Goal: a c-axis lattice thermal conductivity at 300 K of 8.8 W/(m K) for CaZn2P2 (P-3m1), within 0.3 W/(m K), by adjusting the pressure. All runs use PBEsol in GPAW 26.7.0. In this workflow I am limited to the settings 0, 5, 10 and 20 GPa.

Starting at 0 GPa, I get 5.2 W/(m K). Run one was made at the extreme setting and fell short of the target. With the remaining settings all on one side, 5 GPa came next. Its result was 7.3 W/(m K).

Drawing a straight line through the last two points, I expect the target at about 8.6 GPa. The run at 10 GPa, the nearest setting, gives 8.7 W/(m K). That is within the tolerance, so the search stops here.